**Identifying a crystal with a given longitudinal speed of sound among crystals that contain oxygen**

Among 11 crystals that contain oxygen, we look for a longitudinal speed of sound of 4.4 km/s, allowing a tolerance of 0.1 km/s. The longitudinal speed of sound is computed with MACE-MPA-0 in MACE 0.3.16, one candidate at a time.

Values of the mean nearest-neighbour distance are already available for all candidates from earlier calculations and are summarized in the following table.

| candidate | mean nearest-neighbour distance (Å) |
|---|---|
| Ba2RuPbO6 (P4/mmm) | 2.2281 |
| Al2GeSnO6 (R3) | 1.9565 |
| CaLa2TiO6 (P2_1/c) | 2.1018 |
| ZnSnO3 (Pca2_1) | 2.0407 |
| Sc2Ga2SiO8 (C2/m) | 1.8582 |
| ZrHfTeSO2 (P2_1) | 2.2977 |
| VWO4 (P2_1/c) | 1.9922 |
| NaSrTa2O6 (Cmmm) | 2.1580 |
| ScTaO4 (I-4m2) | 2.0061 |
| Mg4SiSnO8 (P2/m) | 1.9591 |
| HfSi2GeO8 (Pmm2) | 1.8155 |

Earlier results for crystals that contain oxygen show a tendency for the longitudinal speed of sound to be lower when the mean nearest-neighbour distance is larger. This is used to guide the selection.

We start with Ba2RuPbO6, which gives 4.9 km/s. The result lies above the target. Moving to a larger mean nearest-neighbour distance, we calculate ZrHfTeSO2 (mean nearest-neighbour distance 2.2977 Å) and find 4.4 km/s. The search thus ends with this crystal, which meets the target within the tolerance.